## Share of In replaced by Al as a means of setting the density of Ga3InSeS3 (P3m1)

Using MACE at the MACE-MPA-0+D3(BJ) level, we search for the share of In replaced by Al at which the density of Ga3InSeS3 (P3m1) equals 3.937 g/cm³ within 0.030 g/cm³. Runs could be performed exclusively at 0, 33.3, 66.7 and 100 %, and no intermediate settings were considered.

The search starts at 100 % and returns 3.740 g/cm³.

A result that is too low at the outermost setting leaves only one direction open. The subsequent run therefore used 66.7 %, for which the value was 3.929 g/cm³. This value lies within the tolerance, and the search therefore ends after two runs.